The task here is to find the pressure at which the mean nearest-neighbour distance of GaAs (wurtzite) comes to 2.397 Å, within 0.003 Å. We answer it by calculation with bond-order in LAMMPS 22 Jul 2025. Calculations are available only at the following settings: 0, 1.5, 3, 4.5 and 6 GPa.

A first calculation at 0 GPa yields 2.452 Å. It helps here to recall that pressure usually brings the atoms closer together. The value obtained so far is too high, so the next run uses 1.5 GPa, on the side this indicates, and yields 2.437 Å.

Drawing a straight line through the last two results, we expect the target at about 5.5 GPa. The closest setting we can use is 6 GPa. It gives 2.396 Å. That is within the tolerance, and the search stops here.